## Finding a crystal with a set electron affinity among films with (11-20) faces that contain chlorine

Which of 10 films with (11-20) faces that contain chlorine has an electron affinity of 1.26 eV, to within 0.10 eV? We calculate the electron affinity with HSE06@PBE in GPAW, one candidate at a time. Before these calculations, the structures were relaxed with a different method, PBEsol.

Earlier calculations give the following values of band gap for the candidates.

| candidate | crystal structure | film | band gap (eV) |
|---|---|---|---|
| CsBiClF5(11-20) | – | 8 Å, Cl at the surface | 3.83 |
| LiInAsCl(11-20) | R3m | 4.2 Å | 2.92 |
| NaAgBrCl(11-20) | R3m | 6.1 Å | 3.87 |
| Cd2PCl(11-20) | – | 9 Å, P at the surface | 1.67 |
| Li2HCl(11-20) | R-3m | 11.6 Å | 4.64 |
| Ag2BrCl(11-20) | R-3m | 5.9 Å | 2.10 |
| Na2HCl(11-20) | R-3m | 3.7 Å | 4.44 |
| Cs2BrCl(11-20) | R-3m | 7.5 Å | 4.86 |
| Ca2SbCl(11-20) | P3m1 | 9.2 Å | 1.90 |
| Na3YCl6(11-20) | R-3 | 3.5 Å | 5.76 |

To choose the next candidate, we use a trend seen in earlier results for films with (11-20) faces that contain chlorine: where the band gap is larger, the electron affinity is mostly smaller.

1. First we calculate NaAgBrCl(11-20) and find 2.47 eV.
2. This is too high, so we turn to a crystal with a larger band gap: Cs2BrCl(11-20), whose band gap is 4.86 eV. It gives 1.26 eV.

This value is within the tolerance, so this crystal is the one we wanted.